**Candidates among indium vacancies with a prescribed defect formation energy**

Sought: a crystal among 12 indium vacancies whose defect formation energy is 5.742 eV, within 0.200 eV. The defect formation energy is obtained with PBE in the unnamed code, for one candidate at a time. For each candidate, the outward shift of the neighbours had already been calculated. These values are collected in the table below.

```
candidate  crystal structure                                                                             defect  mean outward shift of neighbours (Å)
InPt5Pb               P4/mmm                                                       In vacancy, cell of 27 atoms                                 -0.10
GaInN2                   R3m                                                       In vacancy, cell of 27 atoms                                  0.08
GaInSbP                  R3m                                                       In vacancy, cell of 27 atoms                                 -0.48
Ta6In5              P6_3/mmc                                        In vacancy (next to 8 Ta), cell of 43 atoms                                 -0.35
GaIn3N4                P-43m                                                       In vacancy, cell of 31 atoms                                  0.20
GaInS3                   R3c                                                       In vacancy, cell of 29 atoms                                 -0.08
Al3InO6                   R3                                                       In vacancy, cell of 39 atoms                                  0.08
In4SbAs2P               Amm2                                In vacancy (next to 2 As and 2 P), cell of 31 atoms                                 -0.17
ZnIn2Se4                 I-4  In vacancy (site 2 of 2), −1% biaxial strain in the (001) plane, cell of 34 atoms                                 -0.65
YGaIn2O6                  R3                                         In vacancy (site 1 of 2), cell of 39 atoms                                  0.23
GaInCuO4                 R3m                                                       In vacancy, cell of 27 atoms                                  0.21
InP              zinc blende                                                       In vacancy, cell of 31 atoms                                 -0.14
```

A trend known from earlier results for indium vacancies was used: a larger outward shift of the neighbours mostly goes with a higher defect formation energy.

The search begins with the In vacancy in ZnIn2Se4, which gives 3.184 eV. The last value lies below the target. Moving to a larger outward shift of the neighbours, the In vacancy in Ta6In5 (-0.35 Å) is calculated, and 2.508 eV is obtained. Against expectation, the In vacancy in Ta6In5 gives a value further from the target. The outward shift of the neighbours thus does not account for everything, and further candidates are calculated. A crystal with a larger outward shift of the neighbours is required, as the last value is too low. The In vacancy in GaInN2, whose outward shift of the neighbours is 0.08 Å, yields 5.627 eV. The target 5.742 eV is thereby met, so this crystal was taken as the one looked for.